For Cr2CdS4 (spinel) I looked for the share of Cr replaced by Al that gives a lattice parameter a of 10.350 Å, accepting a deviation of up to 0.003 Å. The calculations were done with PET-OMat-S in UPET 0.3.1. Runs are available only at 0, 25, 50, 75 and 100 %.

At 25 % the result is 10.328 Å. The value is below the target. With only one point I cannot tell which way to move, so I ran a second calculation at 50 %, which gives 10.336 Å. From the last two runs, a linear estimate points to about 94 %, so I chose 100 % as the nearest available setting. It gives 10.369 Å. A linear estimate from the last two points puts the target near 71 %. I ran the closest setting, 75 %, and got 10.350 Å. This is close enough to the target of 10.350 Å, and the search ends after four runs.